## Matching a wanted density among crystals of space group I-4m2 that contain oxygen

We look among 12 crystals of space group I-4m2 that contain oxygen for a density of 4.623 g/cm³, within 0.100 g/cm³. The density is computed for a single candidate at a time, using SevenNet-l3i5 in SevenNet 0.13.0. We already know the mean atomic mass of all candidates. Here it is.

| candidate | mean atomic mass (u) |
|---|---|
| Hf2SiSnO8 | 53 |
| Ce2SiSnO8 | 46 |
| LaTa2AgO7 | 66 |
| VInSi2O8 | 29 |
| YVSi2O8 | 27 |
| NaLaTa2O7 | 58 |
| TiSi2SnO8 | 29 |
| LaTa2CuO7 | 61 |
| Li2YInO4 | 35 |
| LiLaNb2O7 | 40 |
| ZrSi2SnO8 | 33 |
| HfSi2SnO8 | 40 |

A rule of thumb guides the next pick. In earlier results for crystals of space group I-4m2 that contain oxygen, those with a higher mean atomic mass mostly have a higher density. For HfSi2SnO8, the first candidate, the density is 6.058 g/cm³. The result is above the target. We turn to a crystal with a lower mean atomic mass: YVSi2O8, at 27 u. Its result is 4.041 g/cm³. Too low. ZrSi2SnO8 has a higher mean atomic mass, namely 33 u, so it comes next. It gives 4.879 g/cm³. That is too high. So the next crystal should have a lower mean atomic mass. We pick VInSi2O8, with 29 u. It gives 4.611 g/cm³. This is the crystal the search was looking for.